## Volume per atom of BaSrF4 (P4/mmm) as a function of biaxial strain in the (100) plane

Goal: find the biaxial strain in the (100) plane at which the volume per atom of BaSrF4 (P4/mmm) reaches 18.38 Å³, within 0.03 Å³. Calculations with PET-MAD-S 1.6 in UPET 0.3.1 are used to answer this. Available settings for the runs: -1, 0, +1 and +2 %, and no others.

Run 1, at 0 %, comes out at 17.94 Å³. Result too low at this point. It is known that stretching a crystal usually gives it more volume. Following that, +1 % was tried and gave 18.16 Å³.

The target should fall at about +2.0 %, going by a straight line through the last two runs. +2 % is the nearest available choice and gives 18.37 Å³. Close enough to 18.38 Å³. Done after three runs.